The question to be answered is at which biaxial strain in the (001) plane the strain normal to the plane of FeNi (P4/mmm) reaches 1.47 %, within 0.20 %. It is answered by calculations with PBEsol in VASP. Calculations can be carried out at the following settings only: -2, -1, +1 and +2 %.

The search is begun at −2 %, where 1.97 % is found.

It is known that a crystal that is stretched in a plane usually gets thinner across it. With the current value too high, the setting is therefore moved to −1 %, and 1.00 % is obtained.

Between −2 % and −1 %, which are neighbours among the available settings, the result passes through 1.47 %. Neither value is within the tolerance, however. The setting −1 % comes closest, giving 1.00 %. If a straight line is drawn between the two results, the target is met at about −1.5 %.